The minimum direct gap of BeO (P4_2/mnm) as a function of strain along [100] under uniaxial stress

The question considered here is the strain along [100] under uniaxial stress at which BeO (P4_2/mnm) attains a minimum direct gap of 8.164 eV, with a tolerance of 0.004 eV. Calculations with r2SCAN, carried out in VASP 6.6.1, are used to answer it. Calculations are available only at -3, -2, -1 and 0 %.

Initially, a run is made at 0 %. It returns 8.078 eV. A value that is too low at the very edge of the range leaves only one direction open. Accordingly, −2 % is tried next, with a result of 8.155 eV. The last step moved the value in the right direction but not far enough. The next run is at −3 %, further along, and gives 8.166 eV. The target of 8.164 eV is thus reached at −3 %, where the calculation gives 8.166 eV. By interpolation between the runs, the exact target of 8.164 eV would correspond to about −2.82 %.

The runs described above are listed below in the order in which they were carried out.

| strain (%) | minimum direct gap (eV) |
|---|---|
| 0 | 8.078 |
| −2 | 8.155 |
| −3 | 8.166 |